Target: a lattice parameter c of 22.48 Å (tolerance 0.01 Å) for NbWMo2S8 (P-6m2), to be reached by adjusting the pressure. Method GFN1-xTB, code tblite. Only the settings 0, 0.5, 1 and 1.5 GPa are available for runs.

The search begins at 0 GPa, which gives 22.68 Å. The current value is too high. Since pressure usually shortens the lattice parameters, the next run uses 0.5 GPa, which gives 22.58 Å. A straight line through the last two runs reaches the target at about 1.00 GPa. The nearest available setting is 1 GPa, which gives 22.48 Å. That meets the target of 22.48 Å. Search complete.